We look for the pressure that brings the density of Sr2ZrTiO6 (P4/mmm) to 5.53 g/cm³, to within 0.02 g/cm³, calculating with PBE in ABINIT. The settings available for the runs were 0, 5, 10 and 15 GPa, and no others.

Starting with 0 GPa, we get 5.10 g/cm³. The value so far is too low. Since pressure raises the density, the next setting should lie on the side that corrects this, so we try 10 GPa, which gives 5.39 g/cm³. The straight line through the last two points meets the target at roughly 14.8 GPa. At 15 GPa, the closest available setting, the result is 5.52 g/cm³. That is close enough to the target of 5.53 g/cm³, and the search stops after three runs.